This section determines the strain along [100] under uniaxial stress at which the uniaxial stress of YGa2InO6 (Cm) reaches 1.2 GPa, within 0.3 GPa, using PET-OMAD-S calculations in UPET. Calculations are available only at the settings -2.4, -1.2, +1.2 and +2.4 %.

Starting at +2.4 %, the calculation returns 2.7 GPa. The value obtained so far is too high. Since more stretching needs more tensile stress, the next run uses -1.2 %, which gives -1.3 GPa.

A straight line through the last two runs reaches the target at about +1.1 %. The nearest available setting is +1.2 %, which gives 1.3 GPa. This satisfies the tolerance, which concludes the search.

In the order in which they were performed, the runs are as follows.

| strain (%) | uniaxial stress (GPa) |
|---|---|
| 2.4 | 2.7 |
| -1.2 | -1.3 |
| 1.2 | 1.3 |